Finding the pressure at which MnFe2Co2NiPdPt (R3m) reaches a target net spin moment per atom

The net spin moment per atom of MnFe2Co2NiPdPt (R3m) should come to 1.744 μB, within 0.004 μB. Calculations in the unnamed code with PBE show at which pressure this happens. Runs are possible only at 0, 3, 6 and 12 GPa.

Starting at 12 GPa, the calculation returns 1.116 μB. The first run uses the setting at one end of the range and gives a value that is too low. Only settings on one side remain, so 3 GPa comes next. It gives 1.732 μB. The change points the right way but falls short. We continue to 0 GPa and get 1.742 μB. That is within the tolerance. The search ends after three runs.